Using CP2K with LDA, we search for the biaxial strain in the (001) plane that brings the mean nearest-neighbour distance of LaFe4P12 (Im-3) to 2.2689 Å within 0.0009 Å. The accessible settings are restricted to 0, +0.75, +1.5 and +2.25 %.

At 0 %, the result is 2.2572 Å. With the value too low, the next step follows from physics: stretching a crystal usually moves its atoms apart. Hence +0.75 %, giving 2.2629 Å. A linear estimate from the last two runs points to about +1.54 %. We run the nearest setting, +1.5 %, and obtain 2.2687 Å. With this result within tolerance, the search for 2.2689 Å ends.